The aim is to find which of 11 crystals that contain zinc has a band gap of 1.24 eV to within 0.10 eV. Candidates are taken one at a time and calculated with PW91 in VASP 6.6.1. Before these calculations, the structures were relaxed with a different method, PBEsol. The table below lists the mean atomic mass of each candidate, which is already known.

| candidate | structure | mean atomic mass (u) |
|---|---|---|
| ZnO | wurtzite | 41 |
| Mg3Zn5O8 | P3m1 | 33 |
| Zn2GaCuS4 | I-42m | 49 |
| MgHf2ZnO6 | R3 | 54 |
| ZnCdSeS | R3m | 72 |
| Ti2ZnCdO6 | R3 | 37 |
| ZnAl2Ga2Pt | R3m | 76 |
| NaZnSb | P4/nmm | 70 |
| Nb4Zn2Al6AgSi3 | Pmm2 | 54 |
| ZnBeHg2 | P2_1 | 119 |
| Zn3Pt3Sn2 | R3m | 127 |

In crystals that contain zinc, as earlier results show, the band gap mostly decreases as the mean atomic mass becomes higher. This served as our guide in the search. For ZnBeHg2, the first candidate, the calculated band gap is 0.00 eV. To bring the value up, we take ZnAl2Ga2Pt, which has a lower mean atomic mass (76 u). This gives 0.00 eV. The result is below the target. We therefore pick Zn2GaCuS4, whose mean atomic mass is lower at 49 u, and obtain 1.32 eV. This is within the tolerance of the target value, so this crystal is the one we wanted and no further candidates need to be checked.